The search covers 12 crystals that contain sulfur. Volume per atom is calculated successively with PET-MAD-S 1.6+D3(BJ) in UPET until a value within 0.500 Å³ of 13.565 Å³ is found. Each candidate is listed with its known mean atomic mass.

```
candidate,structure,mean atomic mass (u)
H2C9S2N2Cl2,P-1,16
Zr2Hf3S10,C2/m,69
WMoS4,P-3m1,68
HgPbS2,P3m1,118
Cd4Te2SeS,Pmm2,102
Ga8Se5S3,P3m1,66
GaInS2,P3m1,62
ZnS,P6_3/mmc,49
GaInAg2S4,I-4,66
Hg6Te4SeS,C222,152
GeSeS,P3m1,61
Hf2Se3S,P-3m1,104
```

Earlier results for crystals that contain sulfur show that those with a higher mean atomic mass mostly have a larger volume per atom. This guides the choice of candidates.

For Ga8Se5S3, the first candidate, the calculation gives 23.203 Å³. The result exceeds the target. The next choice, H2C9S2N2Cl2, has a lower mean atomic mass of 16 u and gives 13.552 Å³. This crystal is the one that was looked for.